## The minimum direct gap of crystals that contain antimony and a search for a target value

Here we search 9 crystals that contain antimony for a minimum direct gap of 2.51 eV. The tolerance is 0.08 eV. We calculate one candidate after the other with HSEsol in VASP 6.6.1. The crystal structures were relaxed beforehand with a different method, r2SCAN. For each candidate we already know the mean atomic mass. The table lists it.

```
candidate    structure  mean atomic mass (u)
AlSb          wurtzite                    74
AlGa6InSb8       F-43m                    96
Mg6Sb3As          R-3m                    59
B5SbAs2P2          R3m                    39
AlGa2SbAs2        P3m1                    73
Al2Ga3InSb6       P3m1                    92
Rb2NaSbCl6       Fm-3m                    53
AlIn2Sb2As        Imm2                    96
LaZnAuSb2         P3m1                   129
```

To choose, we use what earlier results show for crystals that contain antimony. Those with a higher mean atomic mass mostly have a smaller minimum direct gap.

We begin with LaZnAuSb2 and get 0.15 eV. Too low. The next candidate should have a lower mean atomic mass. We choose AlSb, whose mean atomic mass is 74 u, and get 1.55 eV. This is too low, so we go to a crystal with a lower mean atomic mass. That is Mg6Sb3As, with 59 u. Its result is 0.80 eV. Mg6Sb3As moved us away from the target. The mean atomic mass alone does not decide the result. The search continues. We are below the target. So we look for a lower mean atomic mass. B5SbAs2P2, at 39 u, gives 2.49 eV. This is the crystal we were looking for.